This study identifies, by calculation, the strain along [111] under uniaxial stress required for the volume per atom of Mg2Si (antifluorite) to equal 21.04 Å³ within 0.02 Å³. All runs use PET-MAD-S 1.6 as implemented in UPET. Runs are available exclusively at -1.6, -0.8, 0, +0.8 and +1.6 %, and no intermediate settings were examined.

Starting at -1.6 %, we obtain 20.93 Å³. The result to date is too low. It is established that stretching a crystal usually gives it more volume, so the search continues with 0 %, for which a value of 21.14 Å³ is obtained. From a linear estimate through the last two points, the target should lie at roughly -0.76 %. At -0.8 %, the closest available setting, we obtain 21.04 Å³. This value meets the target within the tolerance, and no further calculations are required.